The question addressed here is what biaxial strain in the (0001) plane gives HfSe2 (CdI2 type) a band gap of 1.85 eV, to within 0.01 eV. Each step is a calculation with r2SCAN0, carried out in VASP 6.6.1. The calculations use structures previously relaxed with a different method, PBE+D3(BJ). The available settings are limited to -1.5, -0.75, 0, +0.75 and +1.5 %.

The search begins at 0 %, which yields 1.80 eV. Too low so far. To establish the direction, a second point is taken at -1.5 %, which yields 1.59 eV.

The last step went the wrong way, so the next run is at +1.5 %, on the other side. It gives 1.88 eV. The target falls between 0 % and +1.5 %. A run at +0.75 %, within that range, returns 1.85 eV. This meets the target within the tolerance, and the search finished after four runs.